In this example we had 9 crystals that contain vanadium and wanted to find one with a mean nearest-neighbour distance of 2.67 Å, within 0.04 Å. We calculated the mean nearest-neighbour distance with r2SCAN in VASP, one candidate at a time. To guide the search, we used the mean atomic mass, which was already known for all candidates. The table below gives it.

\begin{tabular}{lr}
\hline
candidate & mean atomic mass (u) \\
\hline
Nb2VSnO8 (Imm2) & 40.29 \\
Y3VO6 (P-62m) & 41.37 \\
CsVBr3 (P6\_3/mmc) & 84.71 \\
V2Cd2O7 (C2/m) & 39.88 \\
CsVI3 (P6\_3/mmc) & 112.91 \\
Ta3VC4 (Pmmm) & 80.23 \\
V3Au (Cu3Au type) & 87.45 \\
ZrTi2VSi8 (Pmm2) & 38.55 \\
Nb3VWC5 (R3m) & 57.36 \\
\hline
\end{tabular}

Our choice was guided by earlier results for crystals that contain vanadium. In those, a higher mean atomic mass had mostly come with a larger mean nearest-neighbour distance. We started with Ta3VC4. Its mean nearest-neighbour distance was 2.18 Å. We were below the target. Following the rule of thumb, we tried CsVI3, whose mean atomic mass of 112.91 u is higher. The result was 3.12 Å. The last value was too high, so we looked for a lower mean atomic mass. With 84.71 u, CsVBr3 fit, and it gave 2.88 Å. At this point the search stopped without a match. Based on the results so far and the rule that guided the search, the crystal we wanted should have had a mean atomic mass between 80.23 u and 84.71 u, but none of the untried candidates fell in that range. The closest result came from CsVBr3, with 2.88 Å.